Among 12 films with (010) faces that contain sulfur, I looked for one with an electron affinity of 4.118 eV to within 0.090 eV, running PBEsol in GPAW 26.7.0 on one candidate after the other. For each candidate, the band gap from earlier calculations is as follows.

```
candidate       crystal structure    film  band gap (eV)
Ge3TeSeS(010)                  Cm   5.9 Å          0.508
Cd4Se3S(010)                   Cm   4.3 Å          2.198
Hg2SeS(010)                    Cm  10.6 Å          0.734
KCSN(010)                    Pbcm  16.4 Å          4.024
AlAgSeS(010)                   Cc  12.2 Å          1.690
BaSeS(010)                     Cc   7.2 Å          1.081
Zn3SeS2(010)                 Imm2  11.6 Å          1.963
CuBiS2(010)                  Pnma   5.8 Å          0.803
KHS(010)                   P2_1/m   4.9 Å          3.192
Li2ScBiS4(010)               C2/m   3.8 Å          2.759
Pt2Se3S(010)                   Cm   3.7 Å          0.772
NaHS(010)                  P2_1/m   9.0 Å          3.127
```

Earlier results for films with (010) faces that contain sulfur show that those with a larger band gap mostly have a smaller electron affinity. That guides the choice of the next candidate.

First up is Zn3SeS2(010). Its electron affinity comes out at 3.804 eV.

That is too low, so the next pick has a smaller band gap: AlAgSeS(010), with 1.690 eV. It gives 4.116 eV.

The value is acceptably close to 4.118 eV, which makes this crystal the answer.